Dependence of the band gap of GeSnO4 (I4_1md) on share of Ge replaced by Si

Target: band gap of GeSnO4 (I4_1md) equal to 2.5 eV (tolerance 0.1 eV). Varied: share of Ge replaced by Si. Method: HSE06@PBE, GPAW 26.7.0. Input structures: relaxed with PBE. Runs exist for 0, 25, 50, 75 and 100 % only. Other settings are not covered.

The search starts at 100 %, which gives 4.0 eV. After the first run, at a boundary setting, the value exceeded the target. The search continues on the one remaining side with 75 %, which yields 3.5 eV. The last two runs, joined by a straight line, give an estimate of 25 %. At 25 %, the nearest setting available, the result is 2.8 eV. A linear estimate based on the last two runs gives 4 %. The closest available setting is 0 %. It yields 2.5 eV. That lies within the tolerance, so no further runs are made.

The following table lists every run described above, in order of execution.

```
share replaced (%)  band gap (eV)
100                           4.0
75                            3.5
25                            2.8
0                             2.5
```